Question: at which share of Zn replaced by Cd does the Young's modulus of Zn5TeS4 (I-4m2) reach 52 GPa, within 1 GPa? Calculations with PET-OMat-S in UPET 0.3.1 are used to answer it. Only the following settings can be checked: 0, 40, 60 and 80 %.

At 0 %, the starting point, the result is 76 GPa. The first run used the setting at one end of the range, and its value came out too high. Only settings on one side remain, so 60 % is next. It gives 52 GPa. This lies within tolerance of the target of 52 GPa, and the search ends after two runs.